Using PBEsol in VASP 6.6.1, we calculate the maximum zone-centre phonon frequency without LO shift of 17 crystals of four elements one at a time until one comes to 473.60 cm⁻¹, within 20.00 cm⁻¹. The table below gives the mean nearest-neighbour distance for each candidate, as obtained in earlier calculations.

| candidate | mean nearest-neighbour distance (Å) |
|---|---|
| HfTiCN (P3m1) | 2.19 |
| MgScNO (P4/mmm) | 2.18 |
| YScIn2N4 (I-4m2) | 2.26 |
| HfNbV2N4 (P3m1) | 2.11 |
| Ga4InAs2P3 (Cm) | 2.39 |
| Mg4HfSiO8 (F-43m) | 1.87 |
| AlCoNiIr (Pmmm) | 2.56 |
| Mg3Sn2As2O2 (I4/mmm) | 2.44 |
| ZnPbBi2O6 (R3) | 2.14 |
| LiLaCdAs2 (Pmmm) | 2.79 |
| BaSc2TiO6 (Imm2) | 1.98 |
| Ga3AsPN (Imm2) | 2.21 |
| Al2BAs2P (P3m1) | 2.24 |
| SrLi4Se2I2 (P4/mmm) | 2.68 |
| Cd3HgSe2S2 (P3m1) | 2.57 |
| Ba2TaInO6 (Fm-3m) | 2.19 |
| AlGa2InO6 (R3) | 1.93 |

Earlier results for crystals of four elements show that those with a larger mean nearest-neighbour distance mostly have a lower maximum zone-centre phonon frequency without LO shift, and we use this to guide the choice. Starting with YScIn2N4, we get 522.45 cm⁻¹. The value is too high. Mg3Sn2As2O2 has a larger mean nearest-neighbour distance, namely 2.44 Å, so it comes next, giving 468.56 cm⁻¹. With this result inside the tolerance, the search has found its crystal after two runs.